## Finding the pressure that gives ZrHfCu2 (Pmma) a chosen mean nearest-neighbour distance

Our goal: tune the pressure until the mean nearest-neighbour distance of ZrHfCu2 (Pmma) comes to 2.629 Å, to within 0.004 Å. Each run is a PBE calculation done in VASP. Keep in mind that runs are possible only at 0, 4, 8 and 16 GPa, and at no other setting.

A first run at 0 GPa gives 2.651 Å. The result is too high. It helps to recall that pressure usually brings the atoms closer together. Following that, we try 8 GPa, which gives 2.603 Å. A straight line through the last two runs reaches the target at about 3.7 GPa. The nearest setting we can use is 4 GPa, and it gives 2.626 Å. That is within the tolerance, and the search stops after three runs.

Laid out in order, the runs look like this.

| pressure (GPa) | mean nearest-neighbour distance (Å) |
|---|---|
| 0 | 2.651 |
| 8 | 2.603 |
| 4 | 2.626 |